Which biaxial strain in the (0001) plane gives VN (NiAs type) the density we want

Using PBE in CP2K, we look for the biaxial strain in the (0001) plane at which VN (NiAs type) reaches a density of 6.220 g/cm³, allowing 0.010 g/cm³ either way. The available settings are -1, -0.5, 0, +0.5 and +1 %, and no others can be run.

Starting at 0 %, we get 6.289 g/cm³.
Given that stretching a crystal usually lowers its density, and with the last value too high, the search moves on to +1 %. That run gives 6.192 g/cm³.
A straight line through the last two runs reaches the target at about +0.71 %. The nearest available setting is +0.5 %, which gives 6.240 g/cm³.
So the target of 6.220 g/cm³ is bracketed by two neighbouring settings, +0.5 % and +1 %, without either being close enough. The closest result is 6.240 g/cm³, for +0.5 %. A linear estimate between the two puts the crossing at about +0.71 %.